Question: at which biaxial strain in the (110) plane does the electronic permittivity of GaN (zinc blende) reach 6.016, within 0.020? Answered with PBEsol+D3(BJ) calculations in the unnamed plane-wave code. Runs are limited to -1.2, 0, +1.2 and +2.4 %.

First run at 0 %: 5.909.

This is too low, but one point gives no direction. Trying +1.2 %, which gives 6.019.

This is within the tolerance, so the search ends.